Finding the pressure that gives BaClF (P4/nmm) a chosen maximum zone-centre phonon frequency without LO shift

For BaClF (P4/nmm), I searched for the pressure that gives a maximum zone-centre phonon frequency without LO shift of 311.11 cm⁻¹ within 3.00 cm⁻¹, using calculations with PBEsol in Quantum ESPRESSO 7.5. My calculations are limited to the settings 0, 1.5, 3 and 6 GPa.

At 0 GPa, where I began, the value came out as 283.64 cm⁻¹. Since I had started at one end of the range and the result was too low, I could only move in one direction. I chose 1.5 GPa next, and it gave 293.44 cm⁻¹. A linear estimate from the last two runs put the target at about 4.2 GPa. I could not use that value exactly, so I ran 3 GPa instead and obtained 302.51 cm⁻¹. That step was in the right direction, though not large enough, so I kept going to 6 GPa. There I got 319.09 cm⁻¹. So the search ended here. The settings 3 GPa and 6 GPa are next to each other, and their results bracket 311.11 cm⁻¹ without either being close enough. I report 6 GPa as the closest, with 319.09 cm⁻¹. Drawing a straight line between the two results, I estimate that the target would be reached at about 4.6 GPa.